# Screening of crystals of space group P3m1 that contain sulfur for a specified effective hole mass

We sought to identify which of 12 crystals of space group P3m1 that contain sulfur has an effective hole mass of 0.294 mₑ, to within 0.010 mₑ, by calculating the effective hole mass of one candidate at a time with r2SCAN+D3(BJ) in the unnamed plane-wave code. Earlier calculations provide the minimum direct gap of each candidate. These are collected in the following table.

```
candidate    minimum direct gap (eV)
Ga3InS4                        1.796
Zr2Hf3Se7S3                    1.324
In4Se3S                        0.941
Zn4Cd4SeS7                     1.754
SnSeS                          1.790
HfSn2SeS5                      1.602
Al8Se5S3                       2.711
ZrHf4Se8S2                     1.336
GaIn3Se3S                      0.965
ZrSnSe2S2                      1.574
Ga8Se5S3                       1.601
Zn5CdTe5S                      0.749
```

For crystals of space group P3m1 that contain sulfur, previous calculations indicate that those with a larger minimum direct gap mostly also have a larger effective hole mass, and the next candidate was chosen on this basis. For the first candidate, ZrSnSe2S2, the calculation gave 0.353 mₑ. To lower the value, a candidate with a smaller minimum direct gap was selected. ZrHf4Se8S2, with 1.336 eV, gave 0.295 mₑ. This crystal thus satisfies the target of 0.294 mₑ and concludes the search.